## Finding the pressure that gives ZnTe (P6_3mc) the wanted density

At which pressure does ZnTe (P6_3mc) have a density of 6.12 g/cm³? We accept a deviation of 0.03 g/cm³. The calculations use PET-MAD-S 1.6+D3(BJ) in UPET. You can run the calculation at 0, 2, 4 and 6 GPa, but at no other setting.

At 0 GPa, the first run gives 5.73 g/cm³. The value so far is too low. Since pressure raises the density, we move to 2 GPa. It gives 5.94 g/cm³. A straight line through the last two points crosses the target near 3.7 GPa. The closest setting we can run is 4 GPa. It gives 6.14 g/cm³. That meets the target of 6.12 g/cm³. No more runs are needed.

The following table gives each run from the steps above, in the order they were made.

```
pressure (GPa),density (g/cm³)
0,5.73
2,5.94
4,6.14
```